**Searching over the biaxial strain in the (100) plane for a target minimum direct gap in Si2GeN4 (Pm)**

Our question concerns Si2GeN4 (Pm): for which biaxial strain in the (100) plane is its minimum direct gap equal to 3.574 eV, within a tolerance of 0.007 eV? We answer it by calculation, using GPAW 26.7.0 with PBE. The calculations can be carried out only at the following settings: -2.4, -1.6, -0.8 and 0 %.

The first run, at 0 %, gives 3.466 eV. With the first run at an end of the range and its result too low, the remaining candidates lie on one side. -1.6 % is run next and gives 3.576 eV. With this result the target is met within the tolerance. In total the search required two runs. Interpolation between the runs places the exact value of 3.574 eV at about -1.571 %.